**Screening crystals of space group R3m by minimum direct gap**

The task is to find, among 11 crystals of space group R3m, a crystal with a minimum direct gap of 1.308 eV, to within 0.070 eV. Each candidate is calculated separately with LDA (VWN) in FLEUR. The atomic positions and cell shapes had already been relaxed with PBEsol. The present calculations start from those structures.

The mean atomic mass is already known for every candidate. It is listed below.

```
candidate,mean atomic mass (u)
Ga2AsP,61.3
Zn2TeSe,84.3
ScGa2InN4,44.4
HfSi2N4,41.5
ScAl2InN4,33.7
GaAlAs2,61.6
YZnGaO4,41.1
CaTiO3,27.2
BaSrTi2O6,41.7
AlGaAsP,50.7
HfSiC2,57.6
```

In earlier results for crystals of space group R3m, crystals with a higher mean atomic mass mostly show a smaller minimum direct gap. The choice of candidate follows this trend.

We begin with GaAlAs2. Its minimum direct gap comes out as 0.695 eV. We are below the target, so the next crystal should have a lower mean atomic mass. AlGaAsP fits, with 50.7 u, and gives 1.139 eV. Following the straight line through the last two results leads to a mean atomic mass near 46.6 u. The best match left is ScGa2InN4, at 44.4 u. Its value is 1.581 eV. No crystal turned up this time. Taken together, the results and the search rule point to a mean atomic mass between 44.4 u and 50.7 u. Yet every candidate still untried lies outside that interval. So the search closes here, and the best result remains that of AlGaAsP, with 1.139 eV.